Crystals that contain lanthanum with a desired shear modulus

The target is a shear modulus of 34.71 GPa within 0.70 GPa. Candidates are 10 crystals that contain lanthanum, calculated successively with LDA in Quantum ESPRESSO 7.5.

Previously calculated formation energies of the candidates are given below.

| candidate | structure | formation energy (eV/atom) |
|---|---|---|
| LaH2 | fluorite | -0.77 |
| La4PTe3 | Pm-3m | -1.56 |
| LaSn2Pb | P4/mmm | -0.60 |
| LaSnPb2 | P4/mmm | -0.56 |
| La4Sb3As | Pm-3m | -1.30 |
| La4SbAs3 | Pm-3m | -1.44 |
| SrLa3 | Cu3Au type | 0.13 |
| La4As3P | Pm-3m | -1.54 |
| LaB6 | Pm-3m | -0.57 |
| La4AsP3 | Pm-3m | -1.55 |

Earlier results for crystals that contain lanthanum show that a higher formation energy mostly goes with a lower shear modulus, which guides the choice. For SrLa3, the first candidate, the shear modulus is 15.56 GPa. This is too low, so a crystal with a lower formation energy follows: LaSnPb2 (-0.56 eV/atom), giving 28.81 GPa. Joining the last two results by a straight line gives a formation energy of about -0.87 eV/atom for the target. LaH2, with -0.77 eV/atom, is nearest and gives 32.76 GPa. To raise the result, the next candidate has a lower formation energy: La4Sb3As at -1.30 eV/atom, yielding 34.99 GPa. This crystal is the one sought, and the search ends.